I had 13 films with (10-10) faces and wanted one with an ionisation energy of 5.9 eV, give or take 0.1 eV. Using PBEsol in GPAW 26.7.0, I calculated the ionisation energy for one candidate after another.

For each candidate, the band gap is known from earlier calculations. Here are the values.

| candidate | crystal structure | film | band gap (eV) |
|---|---|---|---|
| HfSiO4(10-10) | P6_3mc | 5.1 Å | 4.563 |
| K2HgAs(10-10) | P6_3/mmc | 9.0 Å | 0.176 |
| InAs(10-10) | wurtzite | 11.1 Å | 0.581 |
| LiSbTe2(10-10) | P-3m1 | 11.1 Å | 0.747 |
| KSnAs(10-10) | P6_3mc | 3.6 Å | 0.617 |
| CsICl2(10-10) | R-3m | 3.6 Å | 2.891 |
| Sc2GaN3(10-10) | P-3m1 | 8.1 Å | 0.788 |
| ZnTe(10-10) | – | 7 Å, Te at the surface | 1.778 |
| MgTe(10-10) | P6_3mc | 3.9 Å | 2.822 |
| ZnBe3Cd2Te3Se3(10-10) | P31m | 18.3 Å | 1.526 |
| Si(10-10) | P6_3/mmc | 13.3 Å, H-capped | 0.572 |
| SiO2(10-10) | P3_121 | 10.0 Å | 3.880 |
| CdS(10-10) | wurtzite | 14.3 Å | 1.324 |

For films with (10-10) faces, earlier results show a clear tendency: a larger band gap mostly comes with a higher ionisation energy. I let this guide the choice.

The first candidate is Si(10-10), and its ionisation energy comes out as 4.5 eV. Falling short of the target, I turned to a crystal with a larger band gap, ZnBe3Cd2Te3Se3(10-10) at 1.526 eV. It gives 5.3 eV. Fitting a straight line to the last two results suggests a band gap of about 2.242 eV. The nearest remaining candidate, ZnTe(10-10) with 1.778 eV, gives 5.2 eV. The result for ZnTe(10-10) moved away from the target, against the rule of thumb, so the band gap is not all that counts. I carried on with the search. Since the value is too low, I chose MgTe(10-10), with a band gap of 2.822 eV, which is larger. The result is 5.8 eV. That value is what I was looking for, so the search ends with this crystal.